The volume per atom of HfTi2TaSi4 (Pmmm) as a function of pressure

For HfTi2TaSi4 (Pmmm), we seek the pressure at which the volume per atom comes to 14.15 Å³ within 0.07 Å³, using r2SCAN calculations in VASP 6.6.1. Calculations are available only at 0, 4, 8, 12 and 16 GPa, so the answer must be chosen from these settings.

The search begins at 4 GPa with a value of 15.15 Å³. It is known that pressure lowers the volume per atom. The present value is too high, so the search moves to 8 GPa and obtains 14.76 Å³. A straight line through the last two runs reaches the target near 14.3 GPa. The nearest available setting, 16 GPa, gives 14.12 Å³. The target of 14.15 Å³ is thereby reached within the tolerance, after three runs in total.

The table that follows gives each run in turn, from first to last.

```
pressure (GPa),volume per atom (Å³)
4,15.15
8,14.76
16,14.12
```